Target Debye temperature within crystals of space group P3m1 that contain nitrogen

Calculations with PBE in the unnamed plane-wave code, one candidate at a time, look for a Debye temperature of 474.5 K within 30.0 K among 11 crystals of space group P3m1 that contain nitrogen.

Earlier calculations give the mean nearest-neighbour distance of each candidate:

```json
[
  {"candidate": "In2PN", "mean nearest-neighbour distance (Å)": 2.30},
  {"candidate": "Ga2PN", "mean nearest-neighbour distance (Å)": 2.09},
  {"candidate": "AlBPN", "mean nearest-neighbour distance (Å)": 1.78},
  {"candidate": "Ga5In3N8", "mean nearest-neighbour distance (Å)": 2.00},
  {"candidate": "AlBN2", "mean nearest-neighbour distance (Å)": 1.66},
  {"candidate": "GaIn2Sb2N", "mean nearest-neighbour distance (Å)": 2.45},
  {"candidate": "Al2PN", "mean nearest-neighbour distance (Å)": 2.04},
  {"candidate": "NbMo3C2N2", "mean nearest-neighbour distance (Å)": 2.18},
  {"candidate": "GaAlN2", "mean nearest-neighbour distance (Å)": 1.93},
  {"candidate": "Sc2GaN3", "mean nearest-neighbour distance (Å)": 2.04},
  {"candidate": "B2PN", "mean nearest-neighbour distance (Å)": 1.70}
]
```

The search is guided by earlier results for crystals of space group P3m1 that contain nitrogen: where the mean nearest-neighbour distance is larger, the Debye temperature is mostly lower. GaIn2Sb2N first. Its Debye temperature comes out as 205.8 K. Since the target is undershot, the next candidate is In2PN, whose mean nearest-neighbour distance is smaller at 2.30 Å, and it returns 290.9 K. A straight line through the last two results puts the target at a mean nearest-neighbour distance of about 1.98 Å. Nearest among those left is Ga5In3N8 (2.00 Å), giving 487.0 K. This crystal is the one looked for, and the search ends here.